### SiGe (zinc blende): setting the minimum direct gap by changing the thickness of a hydrogen-capped film with (110) faces

For SiGe (zinc blende), the thickness of a hydrogen-capped film with (110) faces is changed until the minimum direct gap is 1.59 eV, within 0.03 eV. All runs are done with HSE06@PBE in GPAW. Before these calculations, the structures had been relaxed with r2SCAN. Only the values 5.9, 7.9, 9.8 and 11.8 Å can be sampled in the calculations.

A first run at 9.8 Å yields 1.67 eV.

Too high so far. To find the direction, a second run is made at 7.9 Å, giving 1.85 eV.

The value moved away from the target. The next run goes the other way, to 11.8 Å. It gives 1.57 eV.

The result is within the tolerance, so the search stops. In total we made three runs.